This search looks for the strain along [010] under uniaxial stress at which TaNbO5 (P2_1/m) has a volume per atom of 14.4 Å³, within 0.1 Å³. Each run uses PBE in Quantum ESPRESSO. Runs are available only at -2.4, -1.2, 0, +1.2 and +2.4 %.

At -2.4 %, the first run gives 13.9 Å³. The last result was too low. The next setting was chosen on the side indicated by a known effect. That effect is that stretching a crystal usually gives it more volume. With -1.2 %, the value is 14.0 Å³. A straight line through the last two results meets the target near +3.6 %. The run at +2.4 % gives 14.4 Å³. This is within the tolerance of the target, so the search stops.

The runs are summarized in the table below. They appear in the order in which they were carried out.

```
strain (%)  volume per atom (Å³)
-2.4                        13.9
-1.2                        14.0
2.4                         14.4
```